Using rev-vdW-DF2 in VASP, we look for the pressure that brings the mean nearest-neighbour distance of PbSe (Cmcm) to 2.8332 Å, within 0.0010 Å. The set of possible runs is fixed: 0, 1, 2, 3 and 4 GPa.

The search begins with a run at 0 GPa, giving 2.8458 Å. So far the result is too high, and we know that pressure usually brings the atoms closer together. That points to 2 GPa as the next setting. It gives 2.8336 Å. This meets the target of 2.8332 Å within the tolerance, so no further runs are needed.